### Share of Ge replaced by Si as a handle on the lattice parameter a of Pd2Ge (P-62m)

Task: find the share of Ge replaced by Si at which the lattice parameter a of Pd2Ge (P-62m) reaches 6.51 Å, within 0.01 Å. Each trial is a PBEsol calculation in VASP 6.6.1. Runs can only be set up at the following settings: 0, 33.3, 66.7 and 100 %.

The first run, at 33.3 %, gives 6.61 Å.

Next, to find out which way to move from a value that is too high, we run at 66.7 %: 6.55 Å.

Next, a linear estimate from the last two runs gives about 89 %, so the run is made at 100 %. It gives 6.48 Å.

Since 6.51 Å lies between the results for the adjacent settings 66.7 % and 100 %, and neither is within the tolerance, no available setting fits. The best we can report is 100 %, giving 6.48 Å. Linear interpolation between the two suggests about 86 %.